# Finding the share of W replaced by Mo at which WS3 (P4/ncc) reaches a target density

At which share of W replaced by Mo does the density of WS3 (P4/ncc) come to 4.128 g/cm³, within 0.070 g/cm³? This was determined from rev-vdW-DF2 calculations in VASP. Within this study, runs can be made at 0, 25, 50, 75 and 100 % and at no other setting.

The first run, at 0 %, gives 4.808 g/cm³. 25 % was tried next, because the first run, made at the end of the range of settings, gave a value that was too high and left candidates on one side only. It gave 4.451 g/cm³. At 50 %, the setting closest to the linear estimate of 48 %, the result is 4.090 g/cm³. No further settings were tried, as this value falls within the tolerance. The search thus required three runs.